Calculations with r2SCAN+D4, run in the unnamed plane-wave code, can tell us at which pressure the minimum direct gap of H2C5S2BrN2 (P2_1/c) comes to 1.352 eV, within a tolerance of 0.005 eV. It helps to keep in mind that the calculations cover just 0, 1, 2, 3 and 4 GPa, and nothing beyond these settings.

The first run, at 0 GPa, gives 1.431 eV.

The first run already used a setting at one end of the available range, and its result came out too high. That leaves only settings on one side to try, so the next run uses 2 GPa. It gives 1.366 eV.

The result has moved toward the target but has not reached it, so we continue to 4 GPa and get 1.338 eV.

Following a straight line through the latest two runs leads to roughly 3.0 GPa. At 3 GPa, the closest setting, the value is 1.351 eV.

This result is within the tolerance, which brings the search to an end.

A summary of all these runs, in the order in which they were made, is given in the table.

```
pressure (GPa)  minimum direct gap (eV)
0                                 1.431
2                                 1.366
4                                 1.338
3                                 1.351
```